# Finding a target formation energy among crystals that contain aluminium

My aim was to find a crystal among 8 crystals that contain aluminium with a formation energy of -0.596 eV/atom, allowing a deviation of 0.100 eV/atom. Each candidate was calculated separately with PBE in CP2K 2026.2. The following table shows the volume per atom of the candidates, as known from earlier calculations.

```
candidate          volume per atom (Å³)
LaYAl2O6 (R32)                   10.820
Al4P3N (P-43m)                   17.757
CaAl8CdCo2 (Cmmm)                18.141
Al2Ga2Sb3P (R3m)                 27.953
YAlIn2N4 (Pm)                    15.148
YAlO3 (R32)                      11.658
AlSb (wurtzite)                  30.404
Sc2Zr3Al3 (Amm2)                 20.752
```

My choice was guided by a trend in earlier results for crystals that contain aluminium: those with a larger volume per atom mostly also have a higher formation energy. For CaAl8CdCo2, the first candidate, I got a formation energy of -0.259 eV/atom. This was too high, so I chose a crystal with a smaller volume per atom next: YAlIn2N4, whose volume per atom is 15.148 Å³. It gave -0.602 eV/atom. This crystal matches the target of -0.596 eV/atom within the tolerance, which ended my search.